At what strain along [0001] under uniaxial stress does the transverse strain of AlCuO2 (R-3m) come to 0.335 %, within 0.030 %? The runs below, done with rigid-ion Morse in LAMMPS, answer this. I should say that runs are possible at -2, -1, +1 and +2 % and at nothing in between.

The first run was at -1 %, with a result of 0.150 %.

Up to now the value is too low. It is known that a crystal that is stretched in one direction usually shrinks across it. Following that, the search moves on to -2 %, where the result is 0.331 %. This result is close enough to 0.335 %, so no further runs are needed. The search took two runs in total.